# Searching among crystals of three elements for a crystal with a chosen maximum zone-centre phonon frequency without LO shift

Among 12 crystals of three elements, one with a maximum zone-centre phonon frequency without LO shift of 544.3 cm⁻¹ within 30.0 cm⁻¹ is sought. The calculations use SevenNet-0 in SevenNet, one candidate at a time. Each candidate's volume per atom, taken from earlier calculations, appears in the following table.

<table>
<tr><th>candidate</th><th>structure</th><th>volume per atom (Å³)</th></tr>
<tr><td>Sr2ZrO4</td><td>I4/mmm</td><td>16.0</td></tr>
<tr><td>Ba3Na2Sr3</td><td>R3m</td><td>53.6</td></tr>
<tr><td>W2MoSi6</td><td>C222</td><td>13.6</td></tr>
<tr><td>VBiO3</td><td>R3m</td><td>13.5</td></tr>
<tr><td>TiSiO4</td><td>P2_1</td><td>18.7</td></tr>
<tr><td>InCu2Sb</td><td>P-6m2</td><td>19.3</td></tr>
<tr><td>Mg3N2O8</td><td>P2_1/c</td><td>11.1</td></tr>
<tr><td>HfVB2</td><td>P4/mmm</td><td>12.3</td></tr>
<tr><td>ZnSnO3</td><td>I4/mcm</td><td>12.2</td></tr>
<tr><td>TaNbV4</td><td>F-43m</td><td>15.1</td></tr>
<tr><td>LuCdSn</td><td>half-Heusler</td><td>26.9</td></tr>
<tr><td>PtIrSi2</td><td>Pmn2_1</td><td>15.0</td></tr>
</table>

Guiding the choice is a rule from earlier results for crystals of three elements: as volume per atom rises, maximum zone-centre phonon frequency without LO shift mostly falls. A first calculation on LuCdSn yields 143.5 cm⁻¹. Since the result is too low, W2MoSi6 is chosen next for its smaller volume per atom of 13.6 Å³, and it gives 326.0 cm⁻¹. Too low. Next is Mg3N2O8, whose volume per atom of 11.1 Å³ is smaller, with a result of 977.6 cm⁻¹. Too high. Next is VBiO3, whose volume per atom of 13.5 Å³ is larger, with a result of 463.8 cm⁻¹. The value lies below the target. A candidate with a smaller volume per atom is needed. ZnSnO3, at 12.2 Å³, gives 867.6 cm⁻¹. Since the result is too high, HfVB2 is chosen next for its larger volume per atom of 12.3 Å³, and it gives 544.3 cm⁻¹. The search is complete after six runs, since this crystal meets the target.